**Screening crystals of space group P-6m2 that contain palladium for a target density**

The question is which of 10 crystals of space group P-6m2 that contain palladium has a density of 9.4 g/cm³, within 0.1 g/cm³. The density is calculated with PBEsol in GPAW 26.7.0, one candidate at a time.

The mean atomic mass of each candidate, known in advance, is listed here.

```
candidate  mean atomic mass (u)
Fe2CoPd                   69.26
Pd4SiGe                   87.73
Pd4GePb                  117.58
Pd4Bi3Sb                 146.80
Sc2PdSnO6                 41.10
Pd8SiPb3                 125.09
Pd4PtGe                  115.56
CuPd2Sb                   99.54
Au2PdSn                  154.77
SrPdPt4                  162.39
```

Among crystals of space group P-6m2 that contain palladium, a higher mean atomic mass has mostly gone together with a higher density in earlier results, and we can use that to pick candidates. The calculation for SrPdPt4, the first candidate, gives 14.8 g/cm³. That is too high, so the next candidate should have a lower mean atomic mass: Pd4SiGe, with 87.73 u. It gives 10.2 g/cm³. Fitting a straight line to the last two results gives a mean atomic mass of about 74.75 u. The remaining candidate closest to that is Fe2CoPd (69.26 u), and it comes out at 9.4 g/cm³. So this crystal is the one, found after three runs.